**Selecting among crystals of two elements by band gap**

The question to be answered is which of 14 crystals of two elements has a band gap of 2.2 eV, within 0.3 eV. The band gap is calculated for one candidate at a time with r2SCAN+rVV10 in the unnamed code. The mean atomic mass of each candidate is already known and is listed below.

\begin{tabular}{lrr}
\hline
candidate & structure & mean atomic mass (u) \\
\hline
CdSe & Fm-3m & 95.69 \\
VSe2 & CdI2 type & 69.63 \\
ZnS & zinc blende & 48.72 \\
BaF2 & P6\_3/mmc & 58.44 \\
BeS & zinc blende & 20.54 \\
Ta2N & P-3m1 & 125.30 \\
CdF2 & P6\_3mc & 50.14 \\
K2O & antifluorite & 31.40 \\
Al2Cu & P4/mmm & 39.17 \\
SnSe & Fm-3m & 98.84 \\
SiO2 & P4\_12\_12 & 20.03 \\
PbO & P4/nmm & 111.60 \\
AlAs & zinc blende & 50.95 \\
Ga2O3 & Cmcm & 37.49 \\
\hline
\end{tabular}

The selection is guided by earlier results for crystals of two elements, in which a higher mean atomic mass mostly accompanies a smaller band gap.

1. A first calculation is made for PbO, giving 1.5 eV.
2. This is too low, so a crystal with a lower mean atomic mass is taken next: SnSe, whose mean atomic mass is 98.84 u. It gives 0.4 eV.
3. For SnSe, the value departs from the target instead of approaching it, which shows that the mean atomic mass is not the only factor. The search goes on. A value below the target calls for a crystal with a lower mean atomic mass. The choice falls on VSe2 (69.63 u), which yields 0.0 eV.
4. Against expectation, VSe2 has taken the search further from the target. Thus the mean atomic mass alone does not decide the outcome, and further candidates must be tried. A value below the target calls for a crystal with a lower mean atomic mass. The choice falls on Ga2O3 (37.49 u), which yields 2.4 eV.

The crystal sought has thus been found, after four runs.